Among 9 crystals that contain lanthanum, we look for one whose longitudinal speed of sound equals 5.112 km/s, within 0.100 km/s, calculating one candidate after another with MACE-MPA-0 in MACE. The table below collects the volume per atom of the candidates from earlier calculations.

| candidate | volume per atom (Å³) |
|---|---|
| La3Al (Cu3Au type) | 30.915 |
| LaPtBi (half-Heusler) | 27.927 |
| La3Lu (Imm2) | 35.054 |
| LaLu2YO6 (Pmn2_1) | 14.121 |
| La2AlNiO6 (P4/mmm) | 11.379 |
| NaLaPb2O6 (P4/mmm) | 15.327 |
| LaNd (R-3m) | 36.230 |
| LaZn3O4 (P-43m) | 14.873 |
| Cs2NaLaCl6 (P4/mmm) | 35.304 |

Earlier results for crystals that contain lanthanum show that those with a larger volume per atom mostly have a lower longitudinal speed of sound. This guides the choice of the next candidate. The first candidate is Cs2NaLaCl6, with a longitudinal speed of sound of 3.050 km/s. This is too low, so the next candidate has a smaller volume per atom: NaLaPb2O6, at 15.327 Å³. It gives 5.060 km/s. With this result, the crystal matches the target, and the search finishes.